Adjusting the pressure to obtain a target density for VMoTe2SeS (P3m1)

We searched for the pressure that brought the density of VMoTe2SeS (P3m1) to 6.838 g/cm³, within 0.010 g/cm³, using PBE+D3(BJ) calculations performed with the unnamed code. The grid of settings comprised 0, 0.5, 1 and 1.5 GPa only.

The first run, at 0 GPa, gave 6.799 g/cm³. The run so far had given a value that was too low. The next setting, 0.5 GPa, was taken on the side indicated because pressure raises the density. It yielded 6.868 g/cm³. No setting met the tolerance. The target of 6.838 g/cm³ lay between the results for 0 GPa and 0.5 GPa, which are neighbouring settings, but neither result was close enough. The closer one was 0.5 GPa, with 6.868 g/cm³. Linear interpolation between the two results placed the target at about 0.28 GPa.